The aim was to find, among 11 sheets that contain selenium, a crystal with an energy above the bulk of 0.430 J/m² within 0.002 J/m². Calculations used optB88-vdW in CP2K, one candidate after another.

Earlier calculations provide the mean nearest-neighbour distance for all candidates. The table lists them.

| candidate | form | mean nearest-neighbour distance (Å) |
|---|---|---|
| TiSe2 | 2 layers | 2.5695 |
| ZrHfSe2S2 | 2 layers | 2.5977 |
| BiSbTeSe2 | 3 layers | 2.9679 |
| WSe2 | 3 layers | 2.5615 |
| W2SeS3 | 3 layers | 2.4426 |
| Mo2SeS3 | single layer | 2.4508 |
| WMoSe4 | 2 layers | 2.5595 |
| PtSnSe4 | single layer | 2.5878 |
| HfSe2 | 2 layers | 2.6814 |
| TaPtTe2Se2 | 2 layers | 2.6188 |
| HfSeS | 2 layers | 2.5875 |

The choice of candidates followed a trend from earlier results for sheets that contain selenium. In these, the energy above the bulk mostly falls as the mean nearest-neighbour distance rises.

The first calculation, for WSe2, gives 0.415 J/m².

The value is too low. The next candidate, Mo2SeS3, has a smaller mean nearest-neighbour distance of 2.4508 Å and gives 0.429 J/m².

This crystal meets the target of 0.430 J/m², and the search ends.